We look for the biaxial strain in the (11-20) plane that brings the strain normal to the plane of HfZn2SnO6 (R3) to 2.12 %, with a tolerance of 0.20 %, using PBEsol calculations in GPAW. The set of available settings is limited to -2.4, -1.2, +1.2 and +2.4 %.

The first run, at +2.4 %, gives -2.07 %. At this stage the value is too low. We know that a crystal that is stretched in a plane usually gets thinner across it, so we move to +1.2 % and obtain -1.05 %. A linear estimate from the last two runs puts the target at about -2.5 %. The nearest setting we can use is -2.4 %, giving 2.13 %. As this falls within the tolerance, we stop the search, having made three runs in total.

The table below lists every run described above, in the order in which they were carried out.

```
strain (%)	normal strain (%)
2.4	-2.07
1.2	-1.05
-2.4	2.13
```